# Finding the strain along [111] under uniaxial stress that gives GaN (zinc blende) a chosen electronic permittivity

We want to find the strain along [111] under uniaxial stress at which GaN (zinc blende) has an electronic permittivity of 6.22, with a tolerance of 0.02. To do this, we run LDA calculations in Quantum ESPRESSO at several settings. Before these calculations, the structures had been relaxed with another method, PBE. Only a fixed set of settings is available for the runs, namely -1.5, 0, +1.5 and +3 %.

A first run at -1.5 % returns 6.09. We started at the edge of the range of settings. That result was too low, which left only the settings on one side as candidates. Of these, +1.5 % came next, with a result of 6.25. Since the target falls between what we got at -1.5 % and at +1.5 %, the next run is at 0 %, in between. The result is 6.16. The search ends without a setting that meets the target. The target of 6.22 lies between the results for 0 % and +1.5 %, which are neighbouring settings, but neither result is within the tolerance. The closer of the two is +1.5 %, with 6.25. A straight line between the two results reaches the target at about +1.0 %.

For reference, all of these runs are collected in the following table, in the order they were carried out.

```
strain (%)  electronic relative permittivity
-1.5                                    6.09
1.5                                     6.25
0                                       6.16
```